In this exercise, we search 10 films that contain aluminium for one with an ionisation energy of 6.409 eV, to within 0.060 eV. Each candidate is calculated separately with WC in SIESTA 5.4.2. All calculations start from structures relaxed beforehand with r2SCAN.

The following table shows the band gap for all candidates, known from earlier calculations.

\begin{tabular}{lrrr}
\hline
candidate & crystal structure & film & band gap (eV) \\
\hline
Al3GaO6(11-20) & R-3 & 9.8 Å & 3.41 \\
YAlO3(11-20) & R-3c & 10.6 Å & 4.15 \\
Al2GaSb3(11-20) & P3m1 & 8.7 Å & 0.75 \\
GaAlN2(11-20) & P3m1 & 7.9 Å & 2.17 \\
AlGaInAs3(010) & Imm2 & 4.1 Å & 1.53 \\
AlGa2As3(11-20) & P3m1 & 6.0 Å & 0.32 \\
AlInO3(11-20) & R3c & 5.2 Å & 1.64 \\
Al3GaIn2As3P3(010) & Cm & 18.2 Å & 1.09 \\
Al3AsPN(11-20) & P3m1 & 5.5 Å & 0.61 \\
AlIn2SbAs2(100) & Imm2 & 4.3 Å & 1.43 \\
\hline
\end{tabular}

We pick candidates with one trend in mind. In earlier results for films that contain aluminium, a larger band gap mostly came with a higher ionisation energy. For Al3GaO6(11-20), our first candidate, the calculation gives 7.776 eV. We need a lower result, which points to a smaller band gap. AlInO3(11-20), with 1.64 eV, gives 6.402 eV. This lies within the tolerance of the target, so we have found our crystal.